### Finding the biaxial strain in the (0001) plane at which Nb2Mo2Se7S (P3m1) reaches a target volume per atom

The question addressed here is the biaxial strain in the (0001) plane needed for the volume per atom of Nb2Mo2Se7S (P3m1) to reach 20.051 Å³ within 0.030 Å³. It is answered by PBE+D3(BJ) calculations run in VASP. Calculations are available only at -1, -0.5, 0, +0.5 and +1 %.

At 0 %, the starting point, the value is 20.116 Å³.

It is known that stretching a crystal usually gives it more volume. Given a result that is too high, the search continued with -0.5 %, which gave 19.949 Å³.

The search ends without a suitable setting. The target 20.051 Å³ lies between the results for the neighbouring settings -0.5 % and 0 %, but neither falls within the tolerance. The closest is 0 %, with 20.116 Å³, and a straight line between the two results reaches the target at about -0.19 %.